At which pressure does B6PN5 (R32) reach a band gap of 2.09 eV, to within 0.01 eV? This is settled by rSCAN calculations run in GPAW. Relaxation of the structures was done separately, with rev-vdW-DF2, ahead of these runs. Runs can be done at 0, 1, 2 and 4 GPa only.

First run at 2 GPa: 2.06 eV.

This falls short of the target, but a single result does not fix the direction, so the second calculation is placed at 4 GPa. It comes out at 2.00 eV.

From the last two runs, a linear estimate gives roughly 1.0 GPa. The closest setting that can be run is 1 GPa, and it yields 2.09 eV.

This meets the tolerance. Search finished.